The question for Al2O3 (R-3c) is at which pressure its minimum direct gap reaches 6.267 eV, within 0.010 eV. I am answering it with PBEsol calculations in Quantum ESPRESSO. Runs are possible only at 0, 2, 4 and 6 GPa, so the answer has to come from these settings.

I started at 0 GPa, which gives 5.989 eV. First run: extreme setting, value too low. Remaining settings lie on one side. Run at 4 GPa gives 6.179 eV. A straight line through the last two runs reaches the target at about 5.9 GPa. The nearest available setting is 6 GPa, which gives 6.271 eV. This result lies within the tolerance, and I ended the search at this point.